**Choosing from crystals of space group Pmmm by maximum zone-centre phonon frequency without LO shift**

Among 12 crystals of space group Pmmm, the aim is one with a maximum zone-centre phonon frequency without LO shift of 244 cm⁻¹, within 20 cm⁻¹. Candidates are calculated one after another with SevenNet-l3i5 in SevenNet. For every candidate, the mean atomic mass is known in advance:

```
candidate    mean atomic mass (u)
HfNb3O8                      48.8
SiGe2PbO8                    42.4
Fe6Co5Pd                     61.3
Ir2RuWO8                     66.4
Li7InO4                      18.9
Zr3Ti3In2C2                  67.1
Zn2Cd2TeS3                   72.4
HfV3O8                       38.3
HfTa3O8                      70.8
NbVO4                        34.6
In2Pt10SeC                  162.2
TiNbV2O8                     30.9
```

Earlier results for crystals of space group Pmmm point to a rule that holds for most of them: a higher mean atomic mass goes with a lower maximum zone-centre phonon frequency without LO shift. The candidates were picked on that basis.

1. For Zr3Ti3In2C2, the first candidate, the result is 546 cm⁻¹.
2. Too high. I moved to a higher mean atomic mass with Zn2Cd2TeS3 (72.4 u), which gives 249 cm⁻¹.

Zn2Cd2TeS3 meets the target with 249 cm⁻¹, after two runs.